We are looking for a crystal among 10 crystals of space group P4/nmm that contain sulfur whose band gap is 3.116 eV, give or take 0.100 eV. Each candidate is calculated separately with PBEsol in CP2K. We already know the mean atomic mass of all candidates. Here it is:

| candidate | mean atomic mass (u) |
|---|---|
| KLiS | 26.0 |
| BaCuSF | 63.0 |
| LaCuSO | 62.6 |
| LaSF | 63.3 |
| RbLiS | 41.5 |
| WS3 | 70.0 |
| HfSiS | 79.5 |
| HfGeS | 94.4 |
| LiCuS | 34.2 |
| ZrSiS | 50.5 |

Among crystals of space group P4/nmm that contain sulfur, a higher mean atomic mass mostly goes with a smaller band gap, according to earlier results. That helps us decide which candidate to try.

For ZrSiS, the first crystal we try, the result is 0.000 eV. Too low. We pick KLiS, whose mean atomic mass is lower at 26.0 u, and obtain 3.093 eV. This crystal meets the target of 3.116 eV within the tolerance, so we stop after two runs.